This part looks for the biaxial strain in the (111) plane that gives SiC (zinc blende) a volume per atom of 10.214 Å³, within 0.040 Å³. All runs use r2SCAN in GPAW. The workflow supports runs at -2, -1, 0, +1 and +2 % and at no other settings.

At 0 %, the first run gives 10.382 Å³. The value so far is too high. Since stretching a crystal usually gives it more volume, the next setting to try is -1 %, which gave 10.197 Å³.

That falls within the tolerance, which finishes the search after two runs. Between the runs, an interpolation puts exactly 10.214 Å³ at roughly -0.91 %.